We search 8 crystals of four elements for an energy of the first bright exciton of 6.366 eV, allowing a tolerance of 0.100 eV. Each candidate is treated individually with VASP 6.6.1 at the HSE06+BSE level. Structural relaxation preceded the present calculations and was carried out with HSE06.

For every candidate, the mean atomic mass is available beforehand and is summarized in the table.

```
candidate         mean atomic mass (u)
Li6PBrO5 (F-43m)                 17.89
HfTiZn2O6 (R3)                   45.31
Li6PIO5 (F-43m)                  21.50
CaNbNO2 (P4mm)                   35.80
SrNbNO2 (P4mm)                   45.31
LiAgB2O4 (I-4)                   25.05
Ca3NbVO8 (Cm)                    30.16
Li6PClO5 (F-43m)                 14.47
```

For crystals of four elements, prior data suggest that the mean atomic mass and the energy of the first bright exciton move in opposite directions: a higher mean atomic mass mostly coincides with a lower energy of the first bright exciton. This relation is used to guide the search. The search starts with Li6PIO5, which gives 6.230 eV. The value lies below the target. The next candidate, Li6PBrO5, has a lower mean atomic mass of 17.89 u and gives 6.249 eV. This result is too low, so a crystal with a lower mean atomic mass is chosen next: Li6PClO5, with a mean atomic mass of 14.47 u. It gives 6.319 eV. The target is reached by Li6PClO5, which gives 6.319 eV, after three runs in total.